There are 13 point defects in crystals that contain manganese to choose from, and the goal is a change in volume per atom of 0.721 % within 0.100 %. Candidates are calculated in turn with HSE06 in the unnamed code.

For each candidate, the distance to the site's neighbours from earlier calculations is as follows.

| candidate | crystal structure | defect | mean distance to neighbours (Å) |
|---|---|---|---|
| Mn5Si3 | P6_3/mcm | Fe-doped, cell of 32 atoms | 2.65 |
| MnPt3 | Cu3Au type | Ni-doped, cell of 32 atoms | 2.74 |
| MnAl2Si | P6_3/mmc | Zn-doped, cell of 32 atoms | 2.64 |
| MnRu2Sb | Heusler | Co-doped, cell of 32 atoms | 2.67 |
| MnGa2Se4 | I-4 | Cr-doped, cell of 35 atoms | 2.54 |
| MnNi3 | Cu3Au type | Cu-doped, cell of 32 atoms | 2.56 |
| MnPd | CsCl type | Cu-doped, cell of 32 atoms | 2.69 |
| MnAl12 | Im-3 | Fe-doped, cell of 52 atoms | 2.65 |
| MnNiHO3 | Cmc2_1 | Ag-doped, cell of 24 atoms | 2.12 |
| MnB2 | P6/mmm | Se-doped, cell of 24 atoms | 2.01 |
| MgMnCr4Se8 | F-43m | Ti-doped, cell of 28 atoms | 2.61 |
| MnFe2O4 | spinel | Pt-doped, cell of 28 atoms | 2.01 |
| Mn2Al | I4/mmm | Re-doped, cell of 27 atoms | 2.47 |

In earlier results for point defects in crystals that contain manganese, the distance to the site's neighbours and the change in volume per atom mostly move in opposite directions. A larger distance to the site's neighbours therefore points to a smaller change in volume per atom, and that guides the choice.

Starting with Se-doped MnB2, the calculated change in volume per atom is 15.666 %. The result is above the target, so I moved to a crystal with a larger distance to the site's neighbours, namely Ni-doped MnPt3 at 2.74 Å. It gives -0.586 %. From the last two results, the linear estimate is a distance to the site's neighbours of about 2.68 Å. Among those left, Cu-doped MnPd is nearest with 2.69 Å. It gives -0.912 %. The value for Cu-doped MnPd went away from the target despite its distance to the site's neighbours, so that property alone does not settle it. The search goes on from here. Since the value falls short, a candidate with a smaller distance to the site's neighbours comes next. That is Cu-doped MnNi3 (2.56 Å), which gives 0.726 %. This is close enough to 0.721 %, and the search ends here after four runs.